Search over thickness of a film with (100) faces for a target minimum direct gap in LiSiNO (Pca2_1)

At what thickness of a film with (100) faces does the minimum direct gap of LiSiNO (Pca2_1) come to 3.549 eV, within 0.010 eV? To answer this, we ran calculations with PBE in Quantum ESPRESSO at a sequence of settings. The set of settings we were able to run comprises 5.2, 7.9, 10.5 and 13.1 Å and nothing else.

Our starting point was 13.1 Å, where the calculation gave 3.724 eV.

After the first run, made at an extreme of the range, came out too high, the direction of the search was fixed, and the following run at 7.9 Å produced 3.550 eV.

That is close enough to the target of 3.549 eV, and no further runs were needed.